Here we have 13 crystals of three elements, and we want the one whose effective electron mass is 0.49 mₑ, within 0.02 mₑ. We'll compute effective electron mass candidate by candidate with optB88-vdW in SIESTA.

The table below collects the band gap of the candidates, as found in earlier calculations.

```
candidate         band gap (eV)
Sc3AlN4 (Imm2)            0.942
Ge7SnTe8 (Cm)             0.629
NaPO3 (R3m)               2.538
HfNCl (R-3m)              2.087
Ca2RuH6 (Fm-3m)           2.468
Al2SeS (R3m)              1.339
Ge2SnN4 (I-42d)           0.732
Na5Br2Cl3 (Immm)          4.404
SbTeI (P2_1/c)            0.872
Mg2Cd3O5 (Imm2)           0.575
K2BrCl (C2/m)             4.625
LiBiO3 (R-3)              0.703
B2PN (P-4m2)              0.744
```

Here's a helpful pattern: among crystals of three elements, the band gap and the effective electron mass tend to rise together. A larger band gap mostly means a larger effective electron mass.

1. Starting with HfNCl, the result is 0.95 mₑ.
2. Since the result is above the target, we pick Mg2Cd3O5 with its smaller band gap of 0.575 eV. That gives 0.17 mₑ.
3. Fitting a straight line through the last two results, we'd want a band gap of roughly 1.195 eV. Al2SeS comes closest among the rest at 1.339 eV. It gives 0.48 mₑ.

This crystal fits, and the search ends after three runs.